For AlAs (zinc blende), the shear strain between [001] and [110] is sought at which the band gap equals 1.612 eV to within 0.010 eV. The runs are done with r2SCAN in VASP. Runs are available only at 0, +1.2, +2.4 and +3.6 %.

Starting at 0 % gives a value of 1.805 eV. The starting setting lay at the limit of the range, and its value exceeded the target. All remaining candidates lay on one side of it. +2.4 % was tried next and gave 1.683 eV. A linear estimate points to roughly +3.8 %, so the next run is at the nearest setting, +3.6 %. It gives 1.610 eV. With 1.610 eV at +3.6 %, the target of 1.612 eV is met after three runs.